Biaxial strain in the (010) plane as a control parameter for the effective electron mass of MgTiGeO5 (Amm2)

Calculations at the r2SCAN+rVV10 level with the unnamed code were used to find the biaxial strain in the (010) plane for which the effective electron mass of MgTiGeO5 (Amm2) equals 1.154 mₑ to within 0.005 mₑ. The structures used here were obtained from a preceding relaxation with PBEsol. The available settings are restricted to -1.2, 0, +1.2 and +2.4 %.

A first run at +1.2 % gave 1.085 mₑ.
A second run at -1.2 % was made to determine the direction, since the first value was too low. It yielded 1.153 mₑ.
With this value, the target is reproduced within the tolerance, and the search was terminated.